Which of 17 films with (11-20) faces has an ionisation energy of 5.37 eV, within 0.09 eV? The ionisation energy is calculated for one candidate at a time with HSE06 in VASP. The structures used here are those obtained from an earlier relaxation with PBE. The table below lists the band gap of each candidate, taken from previous calculations.

```json
[
  {"candidate": "AlGa2SbP2(11-20)", "crystal structure": "P3m1", "film": "4.1 Å", "band gap (eV)": 2.510},
  {"candidate": "KCaCO3F(11-20)", "crystal structure": "P-6m2", "film": "12.9 Å", "band gap (eV)": 5.510},
  {"candidate": "CdS(11-20)", "crystal structure": "wurtzite", "film": "8.4 Å", "band gap (eV)": 2.842},
  {"candidate": "MgCdS2(11-20)", "crystal structure": "P3m1", "film": "4.1 Å", "band gap (eV)": 3.928},
  {"candidate": "SiGe3(11-20)", "crystal structure": "P3m1", "film": "12.0 Å, H-capped", "band gap (eV)": 1.507},
  {"candidate": "MgGeN2(11-20)", "crystal structure": "P3m1", "film": "8.1 Å", "band gap (eV)": 1.906},
  {"candidate": "Ca2TeSe(11-20)", "crystal structure": "R-3m", "film": "4.4 Å", "band gap (eV)": 3.130},
  {"candidate": "Si3Sn(11-20)", "crystal structure": "R3m", "film": "6.1 Å, H-capped", "band gap (eV)": 2.119},
  {"candidate": "Zn2SeS(11-20)", "crystal structure": "P3m1", "film": "5.9 Å", "band gap (eV)": 3.530},
  {"candidate": "Mg2SeS(11-20)", "crystal structure": "P3m1", "film": "6.2 Å", "band gap (eV)": 3.779},
  {"candidate": "SnPb2Se2S(11-20)", "crystal structure": "P3m1", "film": "8.6 Å", "band gap (eV)": 1.540},
  {"candidate": "SrCaTeS(11-20)", "crystal structure": "R3m", "film": "11.0 Å", "band gap (eV)": 2.437},
  {"candidate": "ZnCdHgSe3(11-20)", "crystal structure": "P3m1", "film": "8.6 Å", "band gap (eV)": 1.922},
  {"candidate": "GaAlAs2(11-20)", "crystal structure": "R3m", "film": "6.1 Å", "band gap (eV)": 0.922},
  {"candidate": "Ga2In2AsP3(11-20)", "crystal structure": "R3m", "film": "4.1 Å", "band gap (eV)": 2.528},
  {"candidate": "GaIn2Sb2As(11-20)", "crystal structure": "P3m1", "film": "6.7 Å", "band gap (eV)": 0.879},
  {"candidate": "In3SbP2(11-20)", "crystal structure": "P3m1", "film": "8.7 Å", "band gap (eV)": 1.544}
]
```

Earlier results for films with (11-20) faces show that those with a larger band gap mostly also have a higher ionisation energy. This relation guides the choice of the next candidate.

The search starts with KCaCO3F(11-20), and the result is 7.02 eV. Since the value exceeds the target, the next candidate has a smaller band gap. This is Ca2TeSe(11-20) (3.130 eV), which yields 5.42 eV. This is the crystal that was sought, and the search ends here.